Target lattice parameter b for Cd6SeS5 (Cm): search over the share of S replaced by Te

The aim is to find the share of S replaced by Te at which Cd6SeS5 (Cm) has a lattice parameter b of 4.525 Å, to within 0.020 Å. Calculations use Stillinger-Weber in LAMMPS 22 Jul 2025. The available settings are 0, 40, 60, 80 and 100 %. No other settings can be run.

First run: 80 %, giving 4.437 Å.

The value is too low, and the direction is not yet known. A run at 100 % gives 4.525 Å.

This is within the tolerance, so the search ends.